Elastic constant C33 across a set of crystals of space group I4/m that contain oxygen

This section looks for an elastic constant C33 of 213.9 GPa, to within 8.0 GPa, among 11 crystals of space group I4/m that contain oxygen. The elastic constant C33 of each candidate is computed separately with PBEsol in the unnamed plane-wave code.

The following table gives each candidate with its volume per atom, taken from earlier calculations.

```
candidate,volume per atom (Å³)
Ba2CaWO6,14.546
Sr2TiNbO6,12.329
Sr2CuTeO6,12.471
Ba4PbO5,19.953
Ba2AgSbO6,14.395
Ba4CaO5,19.221
Sr4CaO5,16.162
Ba4SrO5,19.896
Sr2AgSbO6,13.327
ZrO2,14.193
Mg4VO5,9.449
```

For crystals of space group I4/m that contain oxygen, earlier results indicate that the elastic constant C33 is mostly lower where the volume per atom is larger. The choice of candidates follows this.

We start with Ba4CaO5, which gives 132.3 GPa. The value is too low, so we turn to Sr4CaO5, whose volume per atom is smaller at 16.162 Å³. Its result is 188.5 GPa. A linear estimate from the last two results places the target near a volume per atom of 14.779 Å³. The closest remaining candidate is Ba2CaWO6, at 14.546 Å³, with 239.0 GPa. After three runs, the search was closed without finding the sought crystal. The results indicate that a match requires volume per atom from 14.546 Å³ to 16.162 Å³. None of the candidates not yet computed lies within these bounds. The best result was 239.0 GPa, obtained for Ba2CaWO6.